**The shear modulus of crystals of space group P4/mmm: a screening for a specified value**

This search aims to identify, among 13 crystals of space group P4/mmm, one whose shear modulus equals 31.42 GPa within 3.00 GPa. The shear modulus of each candidate is computed individually with MACE-MPA-0 in MACE 0.3.16.

For each candidate, the mean nearest-neighbour distance has already been calculated. The values are as follows.

```
candidate,mean nearest-neighbour distance (Å)
EuSnSO2,2.3270
V3Zn8Ag,2.7177
K2TaVO6,2.1059
V3Cd8Pd,2.9583
Ba2RuPbO6,2.2281
Hf2SnPbO6,2.2442
Mn6ZnAlC2,2.0821
Co2NiRuSi8,2.3340
Al3Co,2.5403
VFe3N,2.0464
ErBi2ClO4,2.4096
Pb2SeS,3.0629
Mg2ZnHgO4,2.2561
```

In earlier results for crystals of space group P4/mmm, the mean nearest-neighbour distances and shear moduli mostly move in opposite directions: a larger mean nearest-neighbour distance goes with a lower shear modulus. The search draws on this.

The search starts with Co2NiRuSi8, for which the calculation gives 45.38 GPa. This is above the target, so a crystal with a larger mean nearest-neighbour distance is taken next. The choice is Al3Co, whose mean nearest-neighbour distance is 2.5403 Å, and it gives 23.23 GPa. Joining the last two results by a straight line places the target near a mean nearest-neighbour distance of 2.4640 Å. Among the candidates left, ErBi2ClO4 (2.4096 Å) is the closest, and its calculation yields 30.77 GPa. With this result inside the tolerance, the search identifies this crystal as the one sought.